Goal: find the thickness of a film with (110) faces at which the mean nearest-neighbour distance of LiCl (rock salt) reaches 2.38 Å, within 0.01 Å. Calculations with PBE in GPAW 26.7.0 are used to answer this. Available settings for the runs: 3.6, 7.2, 10.7 and 14.3 Å, and no others.

First run at 3.6 Å: 2.31 Å. Undershoot on run one, taken at the limit of the settings. Moving inward to 10.7 Å, the value is 2.43 Å.

With the target between the results at 3.6 Å and 10.7 Å, a point in between, 7.2 Å, comes next, yielding 2.38 Å. Close enough to 2.38 Å. Done after three runs.